Finding a crystal with a wanted mean nearest-neighbour distance among crystals of space group P4/mmm that contain palladium

I searched 12 crystals of space group P4/mmm that contain palladium for a mean nearest-neighbour distance of 2.644 Å, allowing 0.020 Å. The calculations were made with PBEsol in Quantum ESPRESSO 7.5, one candidate after another.

The known values of mean atomic mass for the candidates are these:

| candidate | mean atomic mass (u) |
|---|---|
| MnFeNi5Pd | 63.83 |
| Mn7Pd6Pt | 87.01 |
| FePd3 | 93.78 |
| FePd6Pt | 111.18 |
| Fe2PdPt | 103.30 |
| AlAuPd6 | 107.81 |
| Zr2ZnPd | 88.56 |
| PdPt | 150.75 |
| Co7Pd6Pt | 89.01 |
| GaPd5As | 96.68 |
| BaPd2Sb2 | 118.74 |
| Fe6NiPd | 62.52 |

Among crystals of space group P4/mmm that contain palladium, a higher mean atomic mass has mostly gone together with a larger mean nearest-neighbour distance in earlier results, and this guided the search.

1. I began with GaPd5As, whose mean nearest-neighbour distance came out as 2.558 Å.
2. Since this falls short of the target, I turned to a crystal with a higher mean atomic mass, namely FePd6Pt (111.18 u), and obtained 2.695 Å.
3. From a linear estimate through the last two results, a mean atomic mass of about 105.78 u would be needed. The nearest candidate left was AlAuPd6, at 107.81 u, giving 2.710 Å.
4. The value for AlAuPd6 departed from the target rather than approaching it. The mean atomic mass therefore cannot be all that matters, but the search continued. As the value was too high, I moved to Fe2PdPt, whose mean atomic mass of 103.30 u is lower. It gave 2.647 Å.

This result, 2.647 Å for Fe2PdPt, is within the tolerance, so the search ended after four runs.